With GFN1-xTB in tblite, 8 crystals of three elements are calculated one at a time until a maximum zone-centre phonon frequency without LO shift within 20 cm⁻¹ of 454 cm⁻¹ is found. The candidates and their bulk modulus, as obtained in earlier calculations, are set out below.

| candidate | structure | bulk modulus (GPa) |
|---|---|---|
| B2PN | Amm2 | 169.2 |
| AlInP2 | P3m1 | 68.5 |
| Al8AsP7 | Cm | 69.3 |
| Si4Ge5Sn | Cm | 74.8 |
| Si4SnC5 | P3m1 | 199.4 |
| TaSi4Ge5 | I-4m2 | 78.4 |
| In4AsP3 | R-3m | 97.3 |
| NbRu3O8 | Cmmm | 149.6 |

Among crystals of three elements, earlier calculations indicate that a higher bulk modulus usually goes with a higher maximum zone-centre phonon frequency without LO shift, and the search is guided accordingly. Si4SnC5 is calculated first, giving a maximum zone-centre phonon frequency without LO shift of 864 cm⁻¹. Since the value lies above the target, NbRu3O8 is chosen for its lower bulk modulus of 149.6 GPa. Its result is 617 cm⁻¹. The result exceeds the target. The next candidate therefore has a lower bulk modulus: In4AsP3 (97.3 GPa), which gives 285 cm⁻¹. After three runs, the search was stopped. The selection rule, applied to the data collected, places the required bulk modulus between 97.3 GPa and 149.6 GPa. No untried candidate lies within these bounds. Nearest result: NbRu3O8, with 617 cm⁻¹.